**Finding a crystal with a given density among crystals that contain nickel**

Using Quantum ESPRESSO with PBEsol, we calculate the density of 11 crystals that contain nickel one at a time, until one reaches 9.298 g/cm³ within 0.200 g/cm³. The table below lists the mean atomic mass of each candidate, which is already known.

| candidate | structure | mean atomic mass (u) |
|---|---|---|
| Ba2NiF6 | I4/mmm | 49.7 |
| V2NiO6 | C2/m | 28.5 |
| Ni8SiGe3 | Pmm2 | 59.6 |
| NiAgPt2Si4 | Pm | 83.6 |
| Mn3Co3Ni2N2 | Pmmm | 48.7 |
| TiNi2IrSi4 | Pm | 58.7 |
| MgNiO2 | R-3m | 28.7 |
| NiCu | Cmmm | 61.1 |
| FeCo3Ni3Pt | P4mm | 75.5 |
| NiCu | C2/m | 61.1 |
| Co2NiPt | P4mm | 92.9 |

Among crystals that contain nickel, a higher mean atomic mass has mostly gone with a higher density in earlier results, and the search uses this as a guide. We start with MgNiO2, which gives 5.241 g/cm³. The value lies below the target. Next is TiNi2IrSi4, whose mean atomic mass of 58.7 u is higher, and it gives 7.687 g/cm³. A linear estimate based on the last two results gives a mean atomic mass of about 78.5 u. Of the remaining crystals, FeCo3Ni3Pt is closest at 75.5 u, and its result is 11.235 g/cm³. The value lies above the target. Next is NiCu (Cmmm), whose mean atomic mass of 61.1 u is lower, and it gives 9.377 g/cm³. With this result, the crystal that was looked for is found after four runs.